Finding the pressure at which ZrTiPb2O6 (P4/mmm) reaches a target lattice parameter a

We determine at what pressure the lattice parameter a of ZrTiPb2O6 (P4/mmm) comes to 3.98 Å within a tolerance of 0.01 Å. The calculations are carried out with r2SCAN+rVV10 in VASP. Only the settings 0, 3, 6, 9 and 12 GPa are admissible in the runs, which means that the search proceeds over these values alone.

Starting at 3 GPa, we obtain 4.04 Å. As the current result is too high and pressure usually shortens the lattice parameters, the search continues on the side this indicates, with 6 GPa. That run gives 4.02 Å. The linear estimate from the last two runs places the target at roughly 12.0 GPa, so the next run is made at 12 GPa, the nearest setting available. It gives 3.98 Å. With this value inside the tolerance, the search is complete after three runs.